# Search among crystals that contain phosphorus for a crystal with a given volume per atom

Which of 9 crystals that contain phosphorus has a volume per atom of 21.67 Å³ within 0.30 Å³? The volume per atom is calculated with PET-OMat-S in UPET 0.3.1, one candidate at a time. Known values of mean atomic mass for the candidates are given below.

| candidate | mean atomic mass (u) |
|---|---|
| Ga3B2P5 (R3m) | 38.6 |
| SrPt2BiP (I4mm) | 143.5 |
| MgCdGe2P4 (I-4) | 50.7 |
| AlGa3Sb2P2 (Cm) | 67.7 |
| Al4GaP7N12 (P3m1) | 23.4 |
| InSbAsP (Pmm2) | 85.6 |
| GaIn2SbAsP (Pc) | 87.8 |
| Al3Ga2InP6 (Pm) | 43.4 |
| Al3InAs2P2 (Pmm2) | 50.9 |

The choice uses the trend found earlier for crystals that contain phosphorus: a higher mean atomic mass mostly comes with a larger volume per atom.

1. MgCdGe2P4 comes first and gives 22.80 Å³.
2. A lower mean atomic mass should lower the result, so Al3Ga2InP6 (43.4 u) is calculated next, giving 21.69 Å³.

The search therefore ends here, with this crystal as the one sought.